## Screening crystals of space group Cmmm that contain oxygen for a target density

The task is to find, among 12 crystals of space group Cmmm that contain oxygen, a crystal whose density is 7.674 g/cm³ to within 0.100 g/cm³. Each candidate is calculated in turn with LDA, using Quantum ESPRESSO 7.5. To guide the choice, the table below lists the mean atomic mass of each candidate, which is already known.

| candidate | mean atomic mass (u) |
|---|---|
| NbRuO4 | 43 |
| Ta2O5 | 63 |
| Sr2CaRu3O9 | 44 |
| ZrHfO4 | 56 |
| Sr2CaPb3O9 | 65 |
| ZrSiO4 | 31 |
| TaWO4 | 71 |
| HfSiO4 | 45 |
| ZrTiO4 | 34 |
| TiSiO4 | 23 |
| TiPbO4 | 53 |
| SiCO4 | 17 |

Since earlier results for crystals of space group Cmmm that contain oxygen show that those with a higher mean atomic mass mostly have a higher density, we let the mean atomic mass guide our choice.

We start with NbRuO4, whose density comes out as 6.606 g/cm³.

Too low. A crystal with a higher mean atomic mass should bring us closer, so we try TiPbO4 with 53 u, which gives 7.462 g/cm³.

From the last two results, a linear estimate gives a mean atomic mass of roughly 55 u. Among the candidates left, ZrHfO4 is nearest with 56 u. The result is 7.587 g/cm³.

This crystal is therefore the one we were looking for, and the search ends here.